Question: which of 9 sheets that contain gallium reaches an ionisation energy of 6.339 eV, within 0.040 eV? Candidates are taken one by one and calculated with HSE06 in VASP 6.6.1. Structural relaxation was done first, with PBE+D3(BJ), and the calculations here were run on the resulting structures. For each candidate, the band gap is already available from earlier work. The table lists them.

```
candidate	form	band gap (eV)
GaS	single layer	3.362
GaInTe2	single layer	2.195
GaGeTe	single layer	1.588
GaSe	single layer	2.951
GaInSeS	single layer	2.278
GaCuBr4	2 layers	1.628
Ga2SeS	4 layers	2.254
GaTe	single layer	2.212
Ga5InTe6	single layer	2.031
```

Among sheets that contain gallium, a larger band gap has mostly gone with a higher ionisation energy in earlier results. The search uses this to pick candidates.

For GaInTe2, the first candidate, the result is 5.797 eV. Since the value lies below the target, we take GaSe, whose band gap is larger at 2.951 eV. Its result is 6.345 eV. That matches the target 6.339 eV within the tolerance, and the search ends after two runs.